Finding the right biaxial strain in the (0001) plane for a chosen volume per atom in MoTe2 (P6_3/mmc)

At which biaxial strain in the (0001) plane does the volume per atom of MoTe2 (P6_3/mmc) reach 24.52 Å³, give or take 0.07 Å³? Calculations with LDA in SIESTA can answer that. Results can be obtained for -2, -1, 0, +1 and +2 % and nothing in between.

The first run, at 0 %, gives 24.19 Å³. With the current value too low, we can use a simple physical fact. Stretching a crystal usually gives it more volume. Following this, the search moves to +2 % and obtains 24.89 Å³. A straight line through the last two runs reaches the target at about +0.9 %. The nearest available setting is +1 %, which gives 24.54 Å³. With this result inside the tolerance, the search is complete after three runs.